The band gap of SiO2 (P3_221) depends on the biaxial strain in the (10-10) plane. We look for the biaxial strain in the (10-10) plane at which it equals 5.620 eV, within 0.009 eV. All runs use AM05 in Quantum ESPRESSO 7.5. Before these calculations, all structures had been relaxed with PBE. Only the settings -1.2, 0, +1.2 and +2.4 % are available for the calculations.

Step 1: run at 0 %. The value is 5.588 eV. The value falls short of the target. We do not yet know the direction of change, so a second run is made at +2.4 %. The result is 5.445 eV. The value moved away from the target. So the next run is at −1.2 %, in the opposite direction. The result is 5.626 eV. We are done. The setting −1.2 % gives 5.626 eV, which meets the target of 5.620 eV. In total we needed three runs. If we interpolate between the runs, the exact value 5.620 eV lies at roughly −1.01 %.